Here the aim is to find, among 13 crystals of space group R3m, one with a maximum zone-centre phonon frequency without LO shift of 644.97 cm⁻¹, within 10.00 cm⁻¹. The calculations use PBE in the unnamed code and cover one candidate at a time. Earlier calculations give the bulk modulus for every candidate. They are listed below.

| candidate | bulk modulus (GPa) |
|---|---|
| NbAu3Se3S | 32.3 |
| MgAlInO4 | 154.9 |
| Li4CuAgSb2 | 49.5 |
| In5AsP4 | 56.9 |
| MgSnN2 | 113.2 |
| HgSnCO | 97.9 |
| VAu3Se3S | 32.2 |
| AlInO3 | 182.0 |
| AlGa2In2Sb5 | 41.5 |
| TaAu3Se3S | 31.1 |
| ZnBe3Se3S | 73.8 |
| Be3HgTe2S2 | 59.5 |
| Si4SnC5 | 188.1 |

Earlier work on crystals of space group R3m gives a rule. A higher bulk modulus mostly means a higher maximum zone-centre phonon frequency without LO shift. The search follows this rule.

The first calculation is for Li4CuAgSb2. Its maximum zone-centre phonon frequency without LO shift is 364.72 cm⁻¹.

This lies below the target. A crystal with a higher bulk modulus is tried next: MgAlInO4, at 154.9 GPa. The result is 682.94 cm⁻¹.

The result is too high. The next candidate is MgSnN2, with a lower bulk modulus of 113.2 GPa. It gives 646.52 cm⁻¹.

So this crystal meets the target of 644.97 cm⁻¹. The search stops.